## W2TeSe2S (P3m1): finding the share of Se replaced by P that gives the wanted lattice parameter a

Here we look for a share of Se replaced by P that brings the lattice parameter a of W2TeSe2S (P3m1) to 3.2829 Å. The tolerance is 0.0008 Å. The runs use CHGNet 0.3.0+D3(BJ) in the chgnet package. The calculations can be done at 0, 5.56, 12.5 and 25 %. No other settings are available.

First run: at 0 %, we get 3.2993 Å. Since the first setting was at the end of the list and gave a value that is too high, the remaining settings all lie on one side. We take 5.56 %. The result is 3.2953 Å. Draw a straight line through the last two results. It hits the target near 22.8 %. We run at 25 %, the closest setting we have, and get 3.2828 Å. That falls within the tolerance. We are done after three runs.